The shear modulus across crystals that contain aluminium and the crystal closest to a target

Target: a shear modulus of 216.22 GPa, with a tolerance of 8.00 GPa, from a pool of 16 crystals that contain aluminium. We calculate candidates one by one with PBEsol in VASP. The table shows the volume per atom of every candidate, taken from earlier calculations.

```
candidate,structure,volume per atom (Å³)
ZrAl2Ru,F-43m,15.68
Al3InN4,P-43m,11.58
Ti2AlB6,R-3m,8.38
YAlO3,R-3,11.19
AlBP2,P-4m2,15.71
AlB2Sb3,I-4m2,21.39
Al2O3,Cmc2_1,13.28
AlCuIr,half-Heusler,14.91
Ti3Al2W,P4/mmm,15.80
Al5Mo,P6_322,15.17
AlGaIn2Sb4,I-4,31.62
AlGa2Ag3S6,P31c,18.19
AlFeO3,R32,9.18
Al2CoNi,Cmmm,11.51
AlB5N6,P31m,6.55
Al2CuAgSe4,I-4,22.67
```

In earlier results for crystals that contain aluminium, the shear modulus was mostly lower where the volume per atom was larger. This tells us which candidate to try next. First up is YAlO3, which gives 70.22 GPa. The result falls short, so we pick AlB5N6, whose volume per atom is smaller at 6.55 Å³. We get 276.19 GPa. Fit a straight line to the last two results and the target falls at a volume per atom of roughly 7.90 Å³. We take Ti2AlB6, with 8.38 Å³, and get 219.57 GPa. The search stops with this crystal, since it is the one we were looking for.